### Matching a required Debye temperature within a set of crystals of the CsCl type

This record covers a search among 12 crystals of the CsCl type for a Debye temperature of 294 K within 10 K. The Debye temperature of each candidate was calculated individually, using LDA in VASP.

The mean nearest-neighbour distance of each candidate was already known from earlier calculations and is listed below.

| candidate | mean nearest-neighbour distance (Å) |
|---|---|
| RuGe | 2.583 |
| CsCl | 3.443 |
| TaNb | 2.826 |
| YAg | 3.068 |
| MgAg | 2.805 |
| ScCd | 2.980 |
| AlCo | 2.424 |
| VRu | 2.556 |
| GaPd | 2.631 |
| RuSi | 2.511 |
| AlNi | 2.457 |
| FeCo | 2.393 |

Earlier results for crystals of the CsCl type showed that those with a larger mean nearest-neighbour distance mostly had a lower Debye temperature. This trend was used to choose the next candidate.

Run one was done for CsCl and gave 188 K. The value was below the target. YAg followed, with a smaller mean nearest-neighbour distance of 3.068 Å, and yielded 252 K. A straight line through the last two results put the target at a mean nearest-neighbour distance of about 2.822 Å. Of the remaining candidates, TaNb came nearest (2.826 Å) and gave 254 K. Since the value fell short of the target, MgAg was chosen for its smaller mean nearest-neighbour distance of 2.805 Å. The result was 298 K. This crystal satisfied the criterion, and the search was closed.